### Si2N2O (Cmc2_1) and strain along [100] under uniaxial stress: a step-by-step search for a wanted minimum direct gap

This search asks which strain along [100] under uniaxial stress gives Si2N2O (Cmc2_1) a minimum direct gap of 5.30 eV, with a tolerance of 0.02 eV. The answer comes from a series of calculations with SCAN in VASP 6.6.1. It is important to know that the atomic positions and cell shapes came from an earlier relaxation with PBE. Only -2, -1, 0, +1 and +2 % are available as settings for the runs, and any answer must be chosen from among them.

At -1 %, the starting point of the search, the result is 5.45 eV.

This is too high, but from a single run we cannot yet tell which way to go, so we make a second run at +1 %. It gives 5.29 eV.

The result lies within the tolerance, which means the search is finished. Reaching 5.30 eV took two runs.